BaLaGaO4 (I4mm): the strain along [001] under uniaxial stress is sought at which the minimum direct gap equals 3.673 eV within 0.005 eV. Runs use r2SCAN in GPAW 26.7.0. Geometry relaxation was done separately, with PBE. The available settings are limited to -3, -1.5, 0, +1.5 and +3 %.

The first run, at 0 %, gives 3.647 eV. Below target, direction not yet known. A second run at −3 % yields 3.704 eV. By a linear estimate the target lies at about −1.4 %. The next run is at the nearest available setting, −1.5 %: 3.676 eV. The result lies within tolerance. Total: three runs.